At which strain along [001] under uniaxial stress does the minimum direct gap of Zn7HgTe7Se (Pm) reach 1.261 eV, within 0.009 eV? Calculations with HSE06@PBE in GPAW can answer this. These calculations start from structures that were already relaxed with r2SCAN. Runs were possible at a fixed set of settings only. These were -2, -1, 0, +1 and +2 %.

The first run is at 0 %. It gives 1.310 eV. The result is above the target. We need a second point to learn the direction. At -1 %, we get 1.353 eV. Fitting a straight line to the last two runs gives about +1.1 %. So the next run is at +1 %. It gives 1.256 eV. That is within the tolerance, and the search ends.